The aim is to find the share of In replaced by Al that brings the lattice parameter a of GaIn3As3P (Pm) to 5.675 Å with a tolerance of 0.020 Å. Calculations are carried out at the PBEsol level in VASP. Runs are available exclusively at 0, 33.3, 50, 83.3 and 100 %, and no intermediate settings were examined.

An initial run at 50 % yields 5.772 Å. The value so far is above the target. To establish the direction of change, a second run is made at 83.3 %, returning 5.662 Å. This value meets the target within the tolerance, and no further calculations are required.